This entry tracks a search over pressure for Sr2HfSnO6 (P4/mmm). The target is a volume per atom of 13.56 Å³ within 0.04 Å³, and each run uses MACE-MPA-0+D3(BJ) in MACE 0.3.16. Only 0, 2.5, 5, 7.5 and 10 GPa are available as settings for the runs.

First run at 0 GPa: 13.75 Å³. Current result is too high, and pressure lowers the volume per atom. That points to 2.5 GPa, which comes out at 13.54 Å³.

2.5 GPa gives 13.54 Å³, which meets the target of 13.56 Å³. That ends the search, after two runs. Exactly 13.56 Å³ would correspond to about 2.26 GPa, interpolated between runs.